Candidates from a set of 12 crystals of space group Imm2 are calculated one at a time with MACE-MPA-0 in MACE, until one shows a minimum optical phonon frequency of 41 cm⁻¹ within 4 cm⁻¹.

The table below lists the bulk modulus of each candidate from earlier calculations.

| candidate | bulk modulus (GPa) |
|---|---|
| Cr3MoN2 | 199.5 |
| Mg2BeO3 | 135.9 |
| Ga5Sb4As | 49.1 |
| TaNbAsP | 201.3 |
| Zn2CdTeS2 | 51.1 |
| Ta3As2P | 202.2 |
| Ge3Sn4Pb3 | 33.0 |
| Co2NiCu | 180.0 |
| Zn4CuO5 | 122.7 |
| ZrTiVN3 | 236.0 |
| NbWMoSi6 | 236.7 |
| LuYAl2O6 | 178.8 |

For crystals of space group Imm2, earlier results link a higher bulk modulus to a higher minimum optical phonon frequency in most cases, which directs the search.

The first candidate, TaNbAsP, gives 122 cm⁻¹. Being above the target, this points to a crystal with a lower bulk modulus, and Zn4CuO5, at 122.7 GPa, yields 64 cm⁻¹. To bring the value down, we select Zn2CdTeS2, whose bulk modulus of 51.1 GPa is lower, and obtain 39 cm⁻¹. With this result, the search finds the crystal that matches the target of 41 cm⁻¹.